For Zn2SeS (P-4m2), the task is to find the biaxial strain in the (110) plane at which the minimum direct gap equals 2.442 eV to within 0.010 eV. The runs below are HSE06 calculations done in VASP. The crystal structures were relaxed beforehand with PBE, a different method from the one used for these calculations. Calculations are available at 0, +0.8, +1.6 and +2.4 % and at no other settings.

The search begins with a run at 0 %, which gives 2.648 eV. The first run used a setting at one end of the range, and its value came out too high. Only settings on one side remain, so the next run uses +1.6 %. It gives 2.511 eV. Following a straight line through the last two points, the target should lie near +2.41 %. So the next run is at +2.4 %, the closest setting, and gives 2.445 eV. This meets the tolerance, and the search finishes.